Out of 12 films that contain magnesium, one with a minimum direct gap of 1.3 eV is sought, within 0.1 eV. Each candidate is calculated in turn with PBEsol in VASP.

The mean nearest-neighbour distance of each candidate is known from earlier calculations:

| candidate | crystal structure | film | mean nearest-neighbour distance (Å) |
|---|---|---|---|
| MgZn2O3(010) | Imm2 | 19.4 Å | 1.9467 |
| MgCd4Se4S(100) | Imm2 | 6.4 Å | 2.5435 |
| CaLi4MgSi2(11-20) | R3m | 11.2 Å | 2.6148 |
| MgZn3O4(11-20) | R3m | 8.1 Å | 1.9184 |
| MgCd2HgSe4(010) | Cm | 8.6 Å | 2.5691 |
| Mg2PCl(11-20) | P-6m2 | 4.5 Å | 2.5160 |
| MgCd3Se2S2(010) | Cm | 8.4 Å | 2.4807 |
| MgGeO3(11-20) | R-3 | 9.9 Å | 1.8795 |
| MgO(10-10) | wurtzite | 14.3 Å | 1.9424 |
| MgAlInO4(11-20) | R3m | 6.6 Å | 1.9072 |
| MgAs2O6(100) | P4_2/mnm | 4.5 Å | 1.7792 |
| NaMgAs(100) | P4/nmm | 10.9 Å | 2.7170 |

Earlier results for films that contain magnesium show that those with a larger mean nearest-neighbour distance mostly have a smaller minimum direct gap. This guides the choice of the next candidate.

The first candidate is MgZn2O3(010). Its minimum direct gap comes out as 1.5 eV. The value lies above the target, so the next candidate needs a larger mean nearest-neighbour distance. MgCd3Se2S2(010), with 2.4807 Å, gives 1.8 eV. The result for MgCd3Se2S2(010) moved away from the target, against the rule of thumb. So the mean nearest-neighbour distance is not all that counts. The search goes on. Since the value is too high, NaMgAs(100) is chosen next for its larger mean nearest-neighbour distance, 2.7170 Å. It gives 0.8 eV. Joining the last two results by a straight line suggests a mean nearest-neighbour distance of about 2.5989 Å. CaLi4MgSi2(11-20), at 2.6148 Å, is the nearest remaining candidate and gives 0.2 eV. For CaLi4MgSi2(11-20) the value went the wrong way, contrary to the rule of thumb. The mean nearest-neighbour distance alone does not decide the outcome, and the search continues. Since the value is too low, Mg2PCl(11-20) is chosen next for its smaller mean nearest-neighbour distance, 2.5160 Å. It gives 2.3 eV. A straight line through the last two results reaches the target at a mean nearest-neighbour distance near 2.5630 Å. Next is MgCd2HgSe4(010), closest at 2.5691 Å, which gives 1.4 eV. MgCd2HgSe4(010) gives 1.4 eV, which meets the target. The search needed six runs.